The target is a density of 8.142 g/cm³ for TaNi3Si3Ge (Pm), with a tolerance of 0.009 g/cm³. The biaxial strain in the (001) plane is varied, and each setting is calculated with PBEsol in VASP. Only the values -0.75, 0, +0.75 and +1.5 % can be sampled in the calculations.

The starting point is 0 %. It gives 8.081 g/cm³.

The value is too low at this point. We moved to −0.75 %, since stretching a crystal usually lowers its density. The new value is 8.139 g/cm³. This is within the tolerance of the target. The search ends here.